Which of 12 crystals that contain antimony has a band gap of 0.401 eV, within 0.100 eV? The band gap is calculated with mBJ in VASP 6.6.1, one candidate at a time. The geometries come from an earlier relaxation with PBEsol.

Known values of mean atomic mass for the candidates are listed below.

| candidate | structure | mean atomic mass (u) |
|---|---|---|
| Al3GaSb4 | P-43m | 80 |
| Al5SbAsP3 | Pm | 42 |
| TaInBiSbO8 | Cm | 63 |
| CaMg2Sb2 | P-3m1 | 66 |
| GeSb2Te2Se2 | Imm2 | 104 |
| SbS2 | C2/c | 62 |
| GaIn2SbAs2 | Imm2 | 95 |
| BaSb2O6 | P-31m | 53 |
| ScCdSbS4 | I-4 | 58 |
| Ag3SbO3 | R3c | 70 |
| TaSbO5 | Pmmm | 55 |
| AlGaIn3Sb5 | Cm | 105 |

For crystals that contain antimony, earlier results indicate that the band gap is mostly smaller where the mean atomic mass is higher. This serves as a guide.

1. For the first candidate, TaInBiSbO8, the calculated band gap is 3.514 eV.
2. To bring the value down, a candidate with a higher mean atomic mass is taken: GeSb2Te2Se2, at 104 u. The result is 0.000 eV.
3. By a linear estimate from the last two results, the target corresponds to a mean atomic mass near 99 u. GaIn2SbAs2, with 95 u, is the closest remaining candidate and gives 0.339 eV.

This is the crystal sought. The search ends after three runs.